# Which of the crystals that contain nitrogen has the wanted band gap

This entry searches 8 crystals that contain nitrogen for one with a band gap of 1.3 eV, allowing 0.1 eV. I calculate candidates in turn with optB86b-vdW, using VASP. The structures used here come from earlier relaxations with PBE.

The mean atomic mass of each candidate is already known and is listed below.

| candidate | structure | mean atomic mass (u) |
|---|---|---|
| Al4GaN5 | R3m | 25 |
| TiTaCN | P3m1 | 64 |
| InAlN2 | I-42d | 42 |
| WN | wurtzite | 99 |
| Y2Al3BN6 | Cm | 29 |
| Si3Ge3N8 | Imm2 | 30 |
| ScGaN2 | P4/mmm | 36 |
| Nb8N5 | Cmmm | 63 |

Earlier results for crystals that contain nitrogen show that those with a higher mean atomic mass mostly have a smaller band gap. This guides the choice of the next candidate. Starting with Y2Al3BN6, the band gap is 2.2 eV. Since the value is too high, a higher mean atomic mass is needed. InAlN2 has 42 u and gives 1.3 eV. The search is complete after two runs, since this crystal is the one that was looked for.